### Screening crystals of two elements by transverse speed of sound

The task is to pick from 16 crystals of two elements the one whose transverse speed of sound is 3.522 km/s, to within 0.100 km/s. Each candidate in turn is calculated with PBE, using Quantum ESPRESSO 7.5.

The table gives the known mean atomic mass of each candidate.

```
candidate             mean atomic mass (u)
HfO2 (fluorite)                      70.16
In2Cd (antifluorite)                114.02
PdIr (P4/mmm)                       149.32
YCu (CsCl type)                      76.23
NaI (rock salt)                      74.95
CrH2 (fluorite)                      18.00
HfIr3 (Cu3Au type)                  188.79
ZnSe (wurtzite)                      72.18
SrBr2 (fluorite)                     82.48
ScN (rock salt)                      29.48
WO3 (P6/mmm)                         57.96
MoSb (CsCl type)                    108.86
FePd3 (Cu3Au type)                   93.78
YP (zinc blende)                     59.94
GaP (wurtzite)                       50.35
CaPt2 (cubic Laves)                 143.41
```

Among crystals of two elements, those with a higher mean atomic mass mostly have a lower transverse speed of sound, according to earlier results. The search follows this.

The first candidate is HfIr3. Its transverse speed of sound comes out as 2.779 km/s.

Since the value is too low, the next candidate has a lower mean atomic mass. That is PdIr, with 149.32 u. Its result is 2.628 km/s.

With PdIr, the value moved away from the target. So the mean atomic mass does not settle the result by itself. We keep searching. Since the value is too low, the next candidate has a lower mean atomic mass. That is In2Cd, with 114.02 u. Its result is 0.854 km/s.

The result for In2Cd went the wrong way. The mean atomic mass does not fully control the result. The search continues. Since the value is too low, the next candidate has a lower mean atomic mass. That is CrH2, with 18.00 u. Its result is 4.396 km/s.

The last two results, joined by a straight line, point to a mean atomic mass of about 41.69 u. Nearest among the remaining crystals is GaP, with 50.35 u. Its result is 3.540 km/s.

So this crystal is the one. The search took five runs.